# Tuning the band gap of Mo2TeS3 (Cm) by strain along [001] under uniaxial stress

The question is which strain along [001] under uniaxial stress gives Mo2TeS3 (Cm) a band gap of 0.60 eV, within 0.01 eV. It was answered by calculations with PBE+D3(BJ) in VASP 6.6.1. Bear in mind that we can only look at 0, +1, +2 and +3 %, since those are the settings for which runs can be done here.

The search begins at +3 %, which gives 0.53 eV. The first run sat at one end of the available settings and its value came out too low. That leaves only the settings on one side, so the next run uses +2 %, which gives 0.56 eV.

From the last two runs, a linear estimate places the target at about +0.7 %. At +1 %, the closest available setting, the result is 0.60 eV. The search is finished: the result lies within the tolerance, reached in three runs.